The target is a transverse strain of -0.487 % for MgTiCo6C2 (P4/mmm), with a tolerance of 0.050 %. The setting varied is strain along [100] under uniaxial stress, and each point is calculated with r2SCAN in the unnamed code. The accessible settings are limited to -2, -1, +1 and +2 %.

Starting from +1 % gives -0.247 %.

Because a crystal that is stretched in one direction usually shrinks across it, a value that is too high points to +2 % as the next setting. That run gives -0.480 %.

This meets the target within the tolerance, which ends the search.